The aim was to find the biaxial strain in the (001) plane at which AlInB2Sb4 (Cm) has a volume per atom of 24.098 Å³, to within 0.060 Å³, using PBEsol calculations in VASP 6.6.1. Calculations are available only at -3, -2, -1 and 0 %, so the answer is limited to these settings.

A first calculation at 0 % yields 24.490 Å³. It is known that stretching a crystal usually gives it more volume. As the value so far is too high, the search turned to -1 %, where the result was 24.217 Å³. Since the value moved toward the target without reaching it, we went on to -2 %, which yields 23.939 Å³. The neighbouring settings -2 % and -1 % bracket the target of 24.098 Å³, but both results fall outside the tolerance, and the search stops without a match. The nearest result is 24.217 Å³ at -1 %. Joining the two results by a straight line gives about -1.4 % for the target.